**The band gap across crystals of three elements and the search for a match**

Among 12 crystals of three elements, we look for one with a band gap of 4.353 eV, within 0.200 eV, calculating the band gap with mBJ in VASP for one candidate at a time. The geometries used throughout were relaxed beforehand with PBEsol, a different method from the one used for the properties. We start from the mean atomic mass, known in advance for all candidates:

| candidate | structure | mean atomic mass (u) |
|---|---|---|
| AlB5N6 | R3 | 13.8 |
| LiBeSb | P4/nmm | 45.9 |
| GaInP2 | P-4m2 | 61.6 |
| YScN2 | C2/m | 40.5 |
| AlGa2As3 | P6_3mc | 65.2 |
| BaTiO3 | R3m | 46.6 |
| Ba2SnS3 | P-3m1 | 81.6 |
| TaNbP2 | Imm2 | 84.0 |
| Al2BiAs | P3m1 | 84.5 |
| MgZn2Se3 | P3m1 | 65.3 |
| SrSnO3 | I4/mcm | 50.9 |
| LuTlTe2 | I4/mcm | 158.6 |

For crystals of three elements, earlier results indicate that the band gap is mostly smaller where the mean atomic mass is higher. We rely on this when choosing candidates.

The search starts with Al2BiAs, which gives 0.265 eV.

The result falls short of the target, which points to a lower mean atomic mass. We therefore take YScN2 (40.5 u) and obtain 0.997 eV.

This is too low, so we turn to a crystal with a lower mean atomic mass: AlB5N6, whose mean atomic mass is 13.8 u. It gives 6.734 eV.

At this point the search ends without a match. Going by the results so far and the rule that guided the search, the crystal we are looking for should have a mean atomic mass between 13.8 u and 40.5 u, yet none of the untried candidates falls in that range. The closest we came was AlB5N6, with 6.734 eV.